### Selection of a crystal with a specified volume per atom from crystals of space group F-43m

Among 15 crystals of space group F-43m, one with a volume per atom of 12.44 Å³, within 0.30 Å³, was sought. The volume per atom was calculated for one candidate at a time with Quantum ESPRESSO 7.5 at the PBEsol level. The following table lists the candidates together with their known mean atomic mass.

| candidate | mean atomic mass (u) |
|---|---|
| Ti4MnFeO8 | 30.7 |
| MgAl4CuO8 | 23.1 |
| BaSrTiSnO6 | 48.8 |
| HfInIrRu | 146.7 |
| SrMgHfTiO6 | 43.4 |
| RbCaHfNbO6 | 49.3 |
| NaCaNbBiO6 | 46.1 |
| RbKNiF6 | 33.0 |
| BaAlCuH6 | 26.0 |
| KNaWCl6 | 51.0 |
| SrLaTiAlO6 | 39.7 |
| Li2AgGe | 48.6 |
| KLiTaNbO6 | 41.6 |
| CaLiAlCu | 34.4 |
| Li2AuGe | 70.9 |

The selection is guided by earlier results for crystals of space group F-43m, in which a higher mean atomic mass mostly went with a larger volume per atom.

A first calculation for RbCaHfNbO6 gave 13.29 Å³. A result above the target was obtained, so KLiTaNbO6 was selected, having a lower mean atomic mass of 41.6 u. The calculation gave 12.34 Å³. This crystal meets the tolerance and is recorded as the result of the search, which required two runs.